For VMnAsP (P3m1), the maximum atomic spin moment is to be brought to 1.892 μB, within 0.010 μB, by choice of pressure. Each run is a calculation with PBEsol in SIESTA. The set of settings for which results can be obtained is limited to 0, 1.5, 3, 4.5 and 6 GPa.

At 0 GPa, the first run yields 2.016 μB. The first run lies at a limit of the range, and its result is too high. Only one direction is left. The run at 3 GPa gives 1.893 μB. The tolerance is met, so no further run is needed.